Task: find the pressure at which TiMoN2 (P-6m2) has a mean nearest-neighbour distance of 2.1409 Å (tolerance 0.0010 Å). Calculations are run with PBE in VASP. Calculations can be carried out at 0, 3, 6 and 9 GPa and at no other settings.

Starting at 0 GPa, a value of 2.1560 Å is found. Result so far: too high. It is known that pressure usually brings the atoms closer together. Accordingly, 3 GPa was run next and gave 2.1499 Å. Since the last step fell short, the setting is moved on to 6 GPa, which gives 2.1441 Å. The last two runs, joined by a straight line, put the target near 7.7 GPa. At 9 GPa, the nearest available setting, 2.1384 Å is obtained. The results for the neighbouring settings 6 GPa and 9 GPa enclose the target of 2.1409 Å, but neither lies within the tolerance, so no suitable setting was found. The nearer of the two is 9 GPa, which gave 2.1384 Å. Interpolating linearly, the target is reached at about 7.7 GPa.

The runs described above are tabulated below in order of execution.

| pressure (GPa) | mean nearest-neighbour distance (Å) |
|---|---|
| 0 | 2.1560 |
| 3 | 2.1499 |
| 6 | 2.1441 |
| 9 | 2.1384 |